We have 15 crystals that contain germanium. We want one whose shear modulus is 16 GPa, give or take 3 GPa. The shear modulus comes from PET-OMAD-S calculations in UPET, one crystal after another.

Each candidate's volume per atom has been calculated before. The values are listed below.

| candidate | structure | volume per atom (Å³) |
|---|---|---|
| ZrMoSi2Ge2 | Amm2 | 15.4 |
| GePb4TeSe4 | R3m | 27.9 |
| Ge5Sn7 | Pmm2 | 29.6 |
| Ge4C | C2/m | 17.8 |
| Ge3Sn2Te2Se3 | R3m | 25.4 |
| Ge3SnSe4 | Cmmm | 22.6 |
| Si6Ge5Sn | Cm | 22.1 |
| GeSnO4 | I4_1md | 10.8 |
| Si3GeC2 | C222_1 | 13.2 |
| Ca2Ge | antifluorite | 30.0 |
| NaAlGe | half-Heusler | 20.9 |
| Si4GeSn2C5 | Cm | 13.5 |
| GeSn | P3m1 | 28.7 |
| GeSnTeSe | P4/mmm | 26.5 |
| Ge3Te2S | I4/mmm | 23.6 |

In crystals that contain germanium, volume per atom and shear modulus mostly move in opposite directions: a larger volume per atom goes with a lower shear modulus. Earlier results show this, and we use it here.

The first candidate is Si3GeC2. Its shear modulus comes out at 113 GPa. Since the result is too high, we choose a crystal with a larger volume per atom. This is Ge5Sn7, at 29.6 Å³. Its result is 22 GPa. Above the target. Next candidate: Ca2Ge, with a larger volume per atom of 30.0 Å³. Result: 18 GPa. That matches the target. The search stops here.